The aim was to find which of 9 crystals that contain aluminium had a density of states near the Fermi level of 0.09 states/eV per atom, within 0.01 states/eV per atom. The density of states near the Fermi level was calculated for one candidate at a time with PBE+D3(BJ) in Quantum ESPRESSO. Earlier calculations had already given the volume per atom for every candidate, as shown in the following table.

| candidate | structure | volume per atom (Å³) |
|---|---|---|
| AlGa | Aem2 | 19.21 |
| Al2B2SbN3 | R3m | 11.05 |
| AlB3PN3 | P3m1 | 8.26 |
| AlGa | CsCl type | 17.02 |
| Al2TeSe2 | R3m | 22.71 |
| Al2B2PN3 | R3m | 9.64 |
| AlAgTe2 | Amm2 | 26.08 |
| AlGa | R-3m | 16.55 |
| Al2B2AsN3 | R3m | 10.18 |

The choice of the next candidate was guided by earlier results for crystals that contain aluminium: in these, a larger volume per atom was mostly found together with a higher density of states near the Fermi level. First, AlAgTe2 was calculated, giving 0.24 states/eV per atom. The result was above the target, and the next candidate was chosen with a smaller volume per atom. This was AlGa (Aem2) (19.21 Å³), which gave 0.16 states/eV per atom. To bring the value down, a smaller volume per atom was needed. AlGa (R-3m), with a volume per atom of 16.55 Å³, came next and gave 0.39 states/eV per atom. Contrary to the rule of thumb, AlGa (R-3m) took the value further from the target. The volume per atom alone did not decide the outcome, and the search went on. Since the value was too high, AlB3PN3 was calculated next, as its volume per atom of 8.26 Å³ was smaller. The result was 0.10 states/eV per atom. This was the crystal that had been looked for, and the search ended after four runs.